We ask what biaxial strain in the (001) plane brings the volume per atom of BiIO (P4/nmm) to 24.51 Å³, allowing a deviation of 0.03 Å³. The answer is sought through calculations with PBE+D3(BJ) in VASP. At our disposal are runs at the settings -0.8, 0, +0.8 and +1.6 % and at no others, and it is within this set that the answer has to be found.

We begin at 0 %, where the calculation gives 24.33 Å³.

It is known that stretching a crystal usually gives it more volume. With the current value too low, this fixes the side on which the search must continue, and the run with +1.6 % returned 24.66 Å³.

On a linear estimate based on the last two runs the target lies at roughly +0.87 %. Of the settings available, +0.8 % comes closest, and there the result is 24.50 Å³.

This lies within the tolerance, and the search ends here.